At what strain along [010] under uniaxial stress does the volume per atom of GaIn3Sb2As2 (Pmm2) reach 30.185 Å³, within 0.010 Å³? Calculations with r2SCAN in VASP 6.6.1 answer this question. The settings open to calculation are -1, -0.5, 0, +0.5 and +1 %.

Starting at −1 %, we obtain 30.121 Å³.

At this stage the value is too low. Because stretching a crystal usually gives it more volume, the search moves to 0 %. The result is 30.261 Å³.

A linear estimate from the last two runs puts the target near −0.54 %. We run at −0.5 %, the closest available setting, and obtain 30.190 Å³.

This lies within the tolerance. The search ends here.

The following table gathers the runs just described. Their order is the order of execution.

| strain (%) | volume per atom (Å³) |
|---|---|
| −1 | 30.121 |
| 0 | 30.261 |
| −0.5 | 30.190 |